PdGe (Pnma): matching a target formation energy by varying the share of Ge replaced by Si

We searched for the share of Ge replaced by Si that gave PdGe (Pnma) a formation energy of -0.62 eV/atom, within 0.01 eV/atom. The calculations used PBEsol in GPAW. Runs were possible only at 0, 25, 50, 75 and 100 %.

The first run was at 25 %. It gave -0.54 eV/atom. That was too high. One run did not show which way to go, so we tried 50 %. It gave -0.55 eV/atom. We had moved the right way, though not enough. A run at 100 % gave -0.61 eV/atom. This was within the tolerance. The search stopped.